Among 9 crystals of three elements, we look for one with a mean nearest-neighbour distance of 2.55 Å within 0.03 Å. The mean nearest-neighbour distance is calculated for one candidate at a time with r2SCAN in the unnamed code.

The candidates and their known mean atomic masses are listed below.

| candidate | structure | mean atomic mass (u) |
|---|---|---|
| ZrRuSi | half-Heusler | 73.5 |
| Hf2Al3Rh | R-3m | 90.1 |
| Na5LiC6 | Imm2 | 16.2 |
| NbRhIr2 | P4/mmm | 145.1 |
| MgCdS2 | I-42d | 50.2 |
| NbGaO4 | P2/c | 37.8 |
| TaV2Ge6 | C222 | 79.8 |
| ZrSiO4 | P4/mmm | 30.6 |
| ZrTaC2 | I4_1/amd | 74.0 |

Earlier results are available for crystals of three elements. They show that the mean nearest-neighbour distance mostly rises with the mean atomic mass, so a higher mean atomic mass points to a larger mean nearest-neighbour distance. This guides the selection. The first calculation, for NbRhIr2, gives 2.75 Å. The result is above the target. A lower mean atomic mass is chosen next: Hf2Al3Rh, with 90.1 u, which gives 2.72 Å. This result is too high, so the next candidate should have a lower mean atomic mass. It is ZrRuSi, with a mean atomic mass of 73.5 u, and gives 2.61 Å. Too high a result calls for a lower mean atomic mass. The candidate MgCdS2, at 50.2 u, gives 2.47 Å. By the search rule and the results so far, the wanted crystal should have a mean atomic mass from 50.2 u to 73.5 u. Among the untried candidates, none has a mean atomic mass in this range. The search therefore ends here. The closest result is 2.61 Å, obtained for ZrRuSi.